# Looking through crystals of space group R-3 that contain fluorine for the right volume per atom

Among 8 crystals of space group R-3 that contain fluorine, we looked for a crystal whose volume per atom came to 18.86 Å³, to within 0.20 Å³, running PBE in GPAW for one candidate at a time. The mean atomic mass of every candidate was already known and was listed as follows.

| candidate | mean atomic mass (u) |
|---|---|
| BaTiF6 | 37.4 |
| LiNbF6 | 26.7 |
| ScGaF6 | 28.6 |
| KAsF6 | 28.5 |
| RbBiF6 | 51.1 |
| AlInF6 | 32.0 |
| CsAsF6 | 40.2 |
| BaPtF6 | 55.8 |

Earlier work on crystals of space group R-3 that contain fluorine had shown that a higher mean atomic mass mostly meant a larger volume per atom, so we chose accordingly. The search began with ScGaF6, at 14.65 Å³. Since the result was below the target, we moved to a higher mean atomic mass and took RbBiF6 (51.1 u), which gave 18.83 Å³. We stopped at RbBiF6, with 18.83 Å³, close enough to 18.86 Å³ and reached after two runs.